## The share of I replaced by H required for a given lattice parameter a of NaI (rock salt)

For NaI (rock salt), the share of I replaced by H is sought at which the lattice parameter a equals 5.9145 Å, within 0.0800 Å. Calculations with PBE, carried out in Quantum ESPRESSO, provide the answer. It should be understood that results can be obtained solely at 0, 25, 50, 75 and 100 %.

The search begins at 25 %, where the value obtained is 6.3492 Å.

Being too high, this value calls for a second run, since the direction of change cannot be inferred from one result. At 0 % the value is 6.5363 Å.

Drawing a straight line through the two most recent results, one expects the target at roughly 83 %. At 75 %, the nearest setting to this, the value is 5.6946 Å.

A linear estimate from the last two results places the target near 55 %. The run is therefore made at 50 %, the closest setting available, and yields 6.0910 Å.

The target of 5.9145 Å lies between the results for the neighbouring settings 50 % and 75 %, but neither result is within the tolerance. The closer of the two is 50 %, with 6.0910 Å. A straight line between the two results reaches the target at about 61 %.

All runs discussed in this entry are summarised in the table below, in chronological order.

```
share replaced (%),a (Å)
25,6.3492
0,6.5363
75,5.6946
50,6.0910
```